## Biaxial strain in the (010) plane needed for SnS (Cmcm) to reach a target volume per atom

At which biaxial strain in the (010) plane does the volume per atom of SnS (Cmcm) come to 24.457 Å³, within 0.080 Å³? r2SCAN calculations in VASP were used to find out. Only the settings -2, -1, 0, +1 and +2 % were available for runs.

The search started at 0 %, which gave 24.659 Å³.

Because stretching a crystal usually gives it more volume, and because the value so far was too high, the search continued with -2 %. This run gave 23.951 Å³.

A straight-line estimate through the last two results gave roughly -0.6 %. Rounded to the nearest available setting, -1 %, this yielded 24.280 Å³.

Between the neighbouring settings -1 % and 0 % the result crossed 24.457 Å³, but no available setting came within the tolerance. The best result was 24.280 Å³, from -1 %. A linear estimate placed the crossing near -0.5 %.